The question addressed was which of 13 films that contain aluminium would have a work function of 4.39 eV with a tolerance of 0.03 eV. Calculations with PBEsol in GPAW 26.7.0 were performed on one candidate at a time. Values of the mean nearest-neighbour distance for each candidate were available from earlier calculations and are listed in the following table.

```
candidate        crystal structure                     film  mean nearest-neighbour distance (Å)
Al2CoCu3(11-20)                  –   8 Å, Co at the surface                                 2.39
AlPb(100)                     C2/m                   10.6 Å                                 2.98
Al2Cu(101)                  I4/mcm                    7.5 Å                                 2.50
Al2CoPt(010)                Pmc2_1                   10.3 Å                                 2.42
AlCu(11-20)                WC type                    6.9 Å                                 2.48
AlCoCu(110)           half-Heusler                    3.9 Å                                 2.37
MgAl2Cu(001)                  Cmcm                    3.5 Å                                 2.52
Al2GaBi3(010)                 Imm2                    6.7 Å                                 2.75
Al2CuPt(100)                  P2_1                    9.5 Å                                 2.46
MnAl(110)                   P4/mmm                   15.5 Å                                 2.57
MgSc2Al(110)               Heusler                    4.9 Å                                 2.93
MnAl2B6(10-11)                   –  12 Å, Mn at the surface                                 1.90
TaNbAl6(010)                  C2/m                    7.7 Å                                 2.69
```

For films that contain aluminium, previous results indicated that the mean nearest-neighbour distance and the work function mostly moved in opposite directions, those with a larger mean nearest-neighbour distance having a smaller work function. This informed the selection.

The search began with Al2CuPt(100), which gave a work function of 4.64 eV. As the value exceeded the target, the next candidate was TaNbAl6(010), whose mean nearest-neighbour distance was larger at 2.69 Å. The result was 4.40 eV. The value agreed with the target of 4.39 eV, so this crystal was taken as the one sought.